## Screening of crystals of the Cu3Au type for a target elastic constant C12

The question addressed was which of 10 crystals of the Cu3Au type attains an elastic constant C12 of 75 GPa, within 5 GPa. The elastic constant C12 was calculated successively for single candidates, using EAM with LAMMPS 22 Jul 2025. Values of volume per atom from earlier calculations are collected below for all candidates.

```
candidate  volume per atom (Å³)
TiAg3                      17.3
ZrNi3                      12.8
NiPd3                      14.0
MgAg3                      18.2
AgAu3                      16.8
AlPt3                      15.0
PdPt3                      14.9
AlPd3                      15.2
CoPd3                      14.0
NiAu3                      15.6
```

In earlier results for crystals of the Cu3Au type, candidates with a larger volume per atom mostly showed a lower elastic constant C12. The search is directed accordingly.

The calculations began with PdPt3, whose elastic constant C12 came out as 254 GPa. The value exceeds the target. Accordingly, MgAg3, whose volume per atom is larger at 18.2 Å³, was calculated next and yielded 78 GPa. This crystal meets the tolerance and is recorded as the result of the search, which required two runs.